In this part I wanted to find out at which strain along [1-100] under uniaxial stress the uniaxial stress of VFeN2Cl2 (P-6m2) reaches -2.2 GPa, within 0.3 GPa. To answer this I ran calculations with rev-vdW-DF2 in VASP 6.6.1. Only -2, -1, +1 and +2 % could be used as settings in my runs.

I began with a run at +2 %, which gave 3.0 GPa. Because more stretching needs more tensile stress, and my value was too high, I tried +1 % next and obtained 1.5 GPa. From a linear estimate based on the last two runs, the target should be at about -1.5 %. I ran the closest available setting, -1 %, and got -1.6 GPa. I had moved in the right direction but was still short of the target, so my next run was at -2 %, further along. The result was -3.2 GPa. So the search ended here. The settings -2 % and -1 % are next to each other, and their results bracket -2.2 GPa without either being close enough. I report -1 % as the closest, with -1.6 GPa. Drawing a straight line between the two results, I estimate that the target would be reached at about -1.4 %.